### Screening crystals that contain cadmium for a target transverse speed of sound

This search goes through 13 crystals that contain cadmium one at a time, calculating the transverse speed of sound with MACE-MPA-0 in MACE, until one reaches 2.1 km/s within 0.1 km/s. The table below gives the volume per atom of every candidate, taken from earlier calculations.

| candidate | structure | volume per atom (Å³) |
|---|---|---|
| Zn3CdSeS3 | Amm2 | 22.5 |
| Mg2ZnCdO4 | C2/m | 10.9 |
| GaCd2Ni3 | P4/mmm | 14.4 |
| Zn3Cd3SeS5 | P3m1 | 23.7 |
| MgZn3Cd2O6 | P3m1 | 13.8 |
| LiCd3 | Cu3Au type | 20.6 |
| ZnCdSe2 | I-42d | 26.8 |
| Nb2Cd3Sb4 | P-43m | 30.1 |
| Mg3CdTe3S | Pmm2 | 32.0 |
| Cd4TeSe3 | P-43m | 31.8 |
| Cd2Co3Ni3C2 | Pmmm | 11.4 |
| MgCd2SeS2 | P3m1 | 26.5 |
| ZnCdGePbO6 | R3 | 12.3 |

Earlier results for crystals that contain cadmium show that those with a larger volume per atom mostly have a lower transverse speed of sound, which guides the choice here.

The first candidate is Mg2ZnCdO4, and its transverse speed of sound comes out as 3.5 km/s.

That is too high, so a crystal with a larger volume per atom is next: Cd4TeSe3, whose volume per atom is 31.8 Å³. It gives 1.6 km/s.

A straight line through the last two results puts the target at a volume per atom of about 26.3 Å³. Of those left, MgCd2SeS2 (26.5 Å³) is nearest, and it gives 1.9 km/s.

Linear estimate from the last two results: a volume per atom of about 23.0 Å³. The closest remaining candidate is Zn3CdSeS3, at 22.5 Å³, which gives 2.4 km/s.

On a straight line through the last two results, the target would lie at a volume per atom of roughly 24.9 Å³. Among the remaining candidates Zn3Cd3SeS5 comes closest, with 23.7 Å³. It gives 2.1 km/s.

This crystal is the one sought, and the search ends.